Find the thickness of a film with (010) faces that brings the electron affinity of AlGa2N3 (Imm2) to 4.11 eV within 0.02 eV. Calculations use PBEsol in Quantum ESPRESSO. The available settings are 4.7, 9.5, 14.2 and 18.9 Å. Runs cannot be performed anywhere else.

Run 1 at 18.9 Å: 3.79 eV. Since the first run was already at an end of the range and came out too low, all remaining settings lie on one side. 9.5 Å is next and gives 3.85 eV.

Since the last step did not go far enough, 4.7 Å is tried next, giving 4.10 eV. That lies within the tolerance, and the search is complete after three runs.